### Volume per atom screening of crystals that contain praseodymium against a target value

Using VASP with PBEsol, the volume per atom is calculated for candidates from 11 crystals that contain praseodymium, one at a time, until one reaches 10.552 Å³ within 0.400 Å³. The candidates, with their previously known mean atomic masses, are these:

| candidate | structure | mean atomic mass (u) |
|---|---|---|
| PrCdAu2 | Heusler | 162 |
| PrCrS3 | cubic perovskite | 58 |
| PrFeNi4 | P-6m2 | 72 |
| Pr2TaSbTe2 | P-4m2 | 140 |
| Pr2AuO4 | I4/mmm | 78 |
| PrAlO3 | R-3c | 43 |
| Pr2TiMnO6 | Fm-3m | 48 |
| Pr2TeO2 | P-3m1 | 88 |
| BaSrPrSbO6 | F-43m | 58 |
| PrZn3Si2 | P6/mmm | 66 |
| PrNi2B2C | I4/mmm | 49 |

Among crystals that contain praseodymium, a higher mean atomic mass has mostly gone with a larger volume per atom in earlier results. This trend is used to choose which candidate to try.

A first calculation, for Pr2TiMnO6, returns 11.096 Å³. The result lies above the target. The next choice, PrAlO3, has a lower mean atomic mass of 43 u and gives 10.473 Å³. With this the search is complete after two runs: this is the crystal required.